Using PBEsol in VASP 6.6.1, we look for the biaxial strain in the (001) plane that brings the mean nearest-neighbour distance of Zn4CdO5 (Cm) to 1.998 Å, allowing a tolerance of 0.001 Å. It should be kept in mind that the calculations were restricted to -1.6, -0.8, 0, +0.8 and +1.6 %.

Starting at 0 %, the result is 1.992 Å.

The current value is too low, and the physics offers a clear guide here: stretching a crystal usually moves its atoms apart. Following this, the search turns to +0.8 %, where the value is 1.994 Å.

A linear estimate from the last two results places the target near +2.40 %. We therefore run at +1.6 %, the closest available setting, and obtain 1.998 Å.

That result is close enough to the target, so no further runs are needed. In total the search took three runs.